To find the biaxial strain in the (0001) plane at which the density of Ga3InSb4 (P3m1) comes to 5.157 g/cm³ (within 0.020 g/cm³), I did a series of PBE calculations with CP2K 2026.2. Keep in mind that the calculations can only be done at -3, -1.5, 0, +1.5 and +3 %.

The run at 0 % came first, with 5.273 g/cm³. With the current value too high, and given that stretching a crystal usually lowers its density, the sensible next step was +1.5 %. It produced 5.152 g/cm³. With that, the target of 5.157 g/cm³ is met within the tolerance, and the search is done.